### Choosing a crystal with a set minimum direct gap from a group of crystals of two elements

The question was which of 14 crystals of two elements would reach a minimum direct gap of 1.4 eV, to within 0.2 eV. To answer it, the minimum direct gap was calculated for one candidate after another with r2SCAN, using the unnamed code. Before these calculations, all structures had been relaxed with PBE.

The known mean atomic mass of the candidates is listed in the next table.

| candidate | structure | mean atomic mass (u) |
|---|---|---|
| AlSb | zinc blende | 74 |
| Ge3N4 | P31c | 39 |
| MoSn2 | P6_422 | 111 |
| Zn3As2 | P4_2/nmc | 69 |
| SnO2 | P3_221 | 50 |
| Si3N4 | I-43d | 20 |
| TiO2 | rutile | 27 |
| CdAs | Pbca | 94 |
| CsBi | P2_1/c | 171 |
| Al2O3 | P6_1 | 20 |
| Al2Te3 | P6_1 | 87 |
| Si9Ge5 | R3m | 44 |
| Al2Se3 | P6_1 | 58 |
| Ga2O3 | R-3c | 37 |

Among crystals of two elements, a higher mean atomic mass had mostly come with a smaller minimum direct gap in earlier results, so this trend was followed when picking candidates.

1. First, Ga2O3 was calculated, giving a minimum direct gap of 3.3 eV.
2. The value was too high. The next candidate therefore had a higher mean atomic mass: Al2Te3, with 87 u, which gave 1.9 eV.
3. The last two results, joined by a straight line, pointed to a mean atomic mass of about 105 u. The next candidate was therefore MoSn2, with 111 u, and it gave 0.5 eV.
4. A straight line through the last two results put the target at a mean atomic mass of about 96 u. Of the remaining candidates, CdAs came closest, with 94 u, and it gave 0.5 eV.

After four runs, the search ended without a match. Based on the results so far and the rule that guided the search, the wanted crystal should have had a mean atomic mass between 87 u and 94 u, but none of the untried candidates fell in that range. The closest result was that of Al2Te3, at 1.9 eV.